Our question: at what share of Zn replaced by Cu does the formation energy of Mg2Zn3CdO6 (Cm) reach -1.38 eV/atom, within 0.03 eV/atom? We answer it with PBE calculations in VASP 6.6.1. Keep in mind that we cannot pick any setting we like. Runs exist for 0, 33.3, 66.7 and 100 % and nothing else.

We start at 0 %. The result is -1.76 eV/atom. The first run sat at the edge of the available settings. Its result was too low, so every remaining candidate lies on one side. We try 33.3 % and get -1.57 eV/atom. A linear estimate from the last two runs puts the target near 67 %. We take the closest setting we have, 66.7 %. The result is -1.38 eV/atom. This is close enough to the target of -1.38 eV/atom. We stop here.